Goal: among 12 crystals that contain caesium, find one with a minimum direct gap of 5.14 eV (tolerance 0.30 eV). Each candidate is calculated separately in GPAW at the HSE06@PBE level. The crystal structures were relaxed beforehand with r2SCAN. Already available for all candidates is the mean atomic mass:

| candidate | mean atomic mass (u) |
|---|---|
| CsAsCl4 (Cmmm) | 58.3 |
| CsRbO2 (Imm2) | 62.6 |
| Cs3PtF5 (P4/mbm) | 76.5 |
| Cs2Cd2Br3Cl3 (Pmm2) | 83.7 |
| Cs2ZrCl6 (Fm-3m) | 63.3 |
| CsBr2F (P4/mmm) | 77.9 |
| CsLi3S2 (P-3m1) | 36.3 |
| Cs2SiF6 (Fm-3m) | 45.3 |
| Cs2CdPbBr6 (P4/mmm) | 106.5 |
| CsCdBr3 (P6_3/mmc) | 97.0 |
| Cs2SnPbBr6 (Fm-3m) | 107.1 |
| Cs2GeF6 (Fm-3m) | 50.3 |

Among crystals that contain caesium, a higher mean atomic mass mostly goes with a smaller minimum direct gap, according to earlier results. The choice follows this. First candidate: Cs2SiF6, with a minimum direct gap of 9.41 eV. To bring the value down, Cs2Cd2Br3Cl3 is chosen (mean atomic mass 83.7 u, higher). Result: 2.17 eV. A straight line through the last two results puts the target at a mean atomic mass of about 67.9 u. Nearest among those left is Cs2ZrCl6 (63.3 u), which gives 5.38 eV. This is the crystal that was looked for, so the search stops here.